We want the thickness of a film with (10-10) faces at which the minimum direct gap of InAs (wurtzite) comes to 0.9 eV, give or take 0.1 eV, and we are finding it with r2SCAN in VASP 6.6.1. For now, the set of settings we can run is limited to 3.7, 7.4, 11.2 and 14.9 Å.

Starting from 14.9 Å, we get 0.7 eV. A value that is too low from the very end of the range narrows things down to one side. Our next run therefore used 7.4 Å, and it returned 1.1 eV. Since the target falls between what we got at 7.4 Å and at 14.9 Å, the next run is at 11.2 Å, between the two. The result is 0.9 eV. This is close enough to the target of 0.9 eV, and we stop after three runs.